For ZrHf2TiO8 (Pm), which strain along [001] under uniaxial stress gives an effective electron mass of 2.563 mₑ, within 0.040 mₑ? We answer this with calculations in VASP, using PBEsol. Calculations can be run only at the following settings: -3.6, -2.4, -1.2 and 0 %.

The search starts at 0 %. The result there is 2.945 mₑ. With the first setting already at the limit of the range and its result too high, every remaining candidate lies on one side. Next in line is -1.2 %, with a result of 2.573 mₑ. Since this is close enough to 2.563 mₑ, the search ends at this point.